## Matching a target surface energy within films that contain indium

Using PET-OMat-S+D3(BJ) in UPET, we calculate the surface energy of 14 films that contain indium one by one until one comes within 0.07 J/m² of 1.54 J/m².

From previous calculations, we already know the mean nearest-neighbour distance of every candidate. They are listed below.

| candidate | crystal structure | film | mean nearest-neighbour distance (Å) |
|---|---|---|---|
| AlGaInN3(11-20) | P3m1 | 4.6 Å | 2.0615 |
| ScAlIn2N4(010) | Cm | 3.4 Å | 1.9218 |
| In2O3(10-11) | R-3c | 9.2 Å | 2.0830 |
| Al2InP3(11-20) | P3m1 | 8.0 Å | 2.3665 |
| In2PN(100) | Pmn2_1 | 3.8 Å | 2.1966 |
| In3SbP2(11-20) | P3m1 | 6.6 Å | 2.6034 |
| ScAl2InN4(11-20) | P3m1 | 6.6 Å | 1.9218 |
| AlGa2In3N6(10-10) | P31m | 5.1 Å | 1.9371 |
| GaInN2(010) | Pmc2_1 | 11.7 Å | 1.9921 |
| Al2InSb2As(010) | Cm | 4.4 Å | 2.5383 |
| InAgAsI(11-20) | R3m | 4.3 Å | 2.6037 |
| InBSbP(11-20) | P3m1 | 5.8 Å | 2.1525 |
| ScGaInN3(11-20) | P3m1 | 7.9 Å | 2.1160 |
| In2SbAs(11-20) | P3m1 | 4.4 Å | 2.6716 |

To choose among the candidates, we lean on earlier results for films that contain indium. In those, a larger mean nearest-neighbour distance mostly came with a lower surface energy. Our first calculation is for InBSbP(11-20). The result is 0.76 J/m². Since that falls short, we go for a smaller mean nearest-neighbour distance. ScAlIn2N4(010), with a mean nearest-neighbour distance of 1.9218 Å, gives 1.52 J/m². This is close enough to the target of 1.54 J/m², so the search ends with this crystal after two runs.